Which pressure gives PbTiO3 (P4mm) a band gap of 2.12 eV, within 0.01 eV? Each run is an mBJ calculation in VASP 6.6.1. Structures were relaxed beforehand with PBEsol. Calculations can be done at 0, 2.5, 5, 7.5 and 10 GPa only.

Starting at 0 GPa, the result is 2.23 eV.

First run at an extreme setting: the value is too high. All remaining settings lie on one side of it. Next is 5 GPa, with a result of 2.11 eV.

This is within the tolerance, so the search ends.

Interpolated, the setting for exactly 2.12 eV is about 4.58 GPa.